The aim is the thickness of a film with (001) faces at which the band gap of SrO (rock salt) comes to 2.550 eV, within 0.006 eV. The runs use PBEsol in ABINIT. Before these calculations, all structures had been relaxed with PBE. No setting other than 7.8, 10.4, 13 and 15.6 Å can be run.

Starting at 10.4 Å, the value is 2.501 eV. This is too low, and a single run does not show which way to go. A second run at 13 Å gives 2.550 eV. The value falls within the tolerance, and no further runs are needed.